Calculations with MACE-MPA-0, run in MACE, are used to find the pressure at which SrSc2PbO6 (P4/mmm) has a density of 5.785 g/cm³ to within 0.020 g/cm³. Only the following settings can be calculated: 0, 3, 6 and 9 GPa.

The search starts at 0 GPa, which gives 5.650 g/cm³. The value so far is too low. Since pressure raises the density, the next setting is 6 GPa, which gives 5.906 g/cm³.

A straight line through the last two runs reaches the target at about 3.2 GPa. The nearest available setting is 3 GPa, which gives 5.782 g/cm³. That is close enough to 5.785 g/cm³, and the search finishes here.